## Co3Cu (P-6m2): biaxial strain in the (0001) plane for a specified mean nearest-neighbour distance

At which biaxial strain in the (0001) plane does Co3Cu (P-6m2) have a mean nearest-neighbour distance of 2.429 Å, within 0.001 Å? This is determined with PBEsol calculations in VASP 6.6.1. The answer must come from runs at -1.6, -0.8, 0, +0.8 and +1.6 %, since these are the only settings that can be computed.

The search begins at 0 %, with a result of 2.425 Å. The value is too low. Since stretching a crystal usually moves its atoms apart, the next run uses +0.8 %, which gives 2.429 Å. The result lies within the tolerance, and no further runs are needed.